Using SevenNet with SevenNet-0, we search for the biaxial strain in the (001) plane that gives Hf2N2O (C2/c) a volume per atom of 12.282 Å³, accepting any result within 0.020 Å³ of this value. Runs are available at -3, -2, -1 and 0 % and at no other setting.

We begin at 0 %, where the calculation yields 12.652 Å³. As the current result is too high and stretching a crystal usually gives it more volume, the search continues on the side this indicates, with -1 %. That run gives 12.530 Å³. Drawing a straight line through the two most recent results, we estimate that the target is reached near -3.0 %. We therefore run at -3 %, the closest available setting, and obtain 12.292 Å³. The result therefore agrees with the target of 12.282 Å³ within the tolerance, and no further runs are needed.